Setting the shear strain between [110] and [001] for a target minimum direct gap in InN (rock salt)

Calculations with SCAN in VASP 6.6.1 are used to find the shear strain between [110] and [001] at which the minimum direct gap of InN (rock salt) comes to 1.083 eV, within 0.006 eV. The available runs cover 0, +0.75, +1.5 and +2.25 % and nothing in between.

The search opens at 0 %, where the result is 1.203 eV. An extreme setting was tried first, and the result was too high. The settings on the far side of it do not exist, so the search turns to +1.5 %. This run gives 1.127 eV. A straight line through the last two runs reaches the target at about +2.37 %. The nearest available setting is +2.25 %, which gives 1.087 eV. The value meets the target of 1.083 eV within the tolerance. The search is complete after three runs.